### Nb4AsP3 (C2): the biaxial strain in the (010) plane required for a prescribed mean nearest-neighbour distance

We sought the biaxial strain in the (010) plane at which the mean nearest-neighbour distance of Nb4AsP3 (C2) reaches 2.5424 Å, within 0.0020 Å, using PBEsol calculations in VASP. Runs can be carried out only at -2, -1, 0, +1 and +2 %, with no intermediate settings.

At 0 %, the initial run returns 2.5247 Å. With the current value too low, the choice of the next setting follows from the fact that stretching a crystal usually moves its atoms apart. Accordingly, +2 % is calculated next and yields 2.5426 Å. The result lies close enough to 2.5424 Å to fall within the tolerance, and no further runs are needed. Interpolation between the runs places the setting for exactly 2.5424 Å at roughly +1.98 %.